Target: a volume per atom of 12.058 Å³ for AlBPN (Cm), within 0.005 Å³. Parameter: strain along [001] under uniaxial stress. Method: r2SCAN in VASP. Only the settings -0.5, 0, +0.5 and +1 % can be run.

A first calculation at +0.5 % yields 12.048 Å³.

Stretching a crystal usually gives it more volume, and the value so far is too low. The next run accordingly uses +1 % and yields 12.072 Å³. The target of 12.058 Å³ falls between the results for +0.5 % and +1 %, which are neighbouring settings, but neither result is within the tolerance. No available setting meets the target. The nearest result is 12.048 Å³, from +0.5 %. A straight line between the two results gives 12.058 Å³ at about +0.71 %.